We seek the biaxial strain in the (001) plane for which the calculated volume per atom of InAs (zinc blende) equals 28.1 Å³ within 0.1 Å³. All runs use PBE+D3(BJ) in ABINIT 10.8.3. Runs can be carried out at -3, -2, -1 and 0 %, and at no other setting.

The first run, at 0 %, gives 28.6 Å³. Result so far: too high. Physical basis for the next step: stretching a crystal usually gives it more volume. Next setting: -1 %, giving 28.4 Å³. Continuing in the same direction, the next run is at -3 %, giving 27.8 Å³. From a linear estimate based on the last two runs, the target should be reached at roughly -2.0 %. The nearest available setting is -2 %, so the next run is made there. It gives 28.1 Å³. This meets the target of 28.1 Å³ within the tolerance. The search is complete.

For reference, the runs described so far are listed below in chronological order.

| strain (%) | volume per atom (Å³) |
|---|---|
| 0 | 28.6 |
| -1 | 28.4 |
| -3 | 27.8 |
| -2 | 28.1 |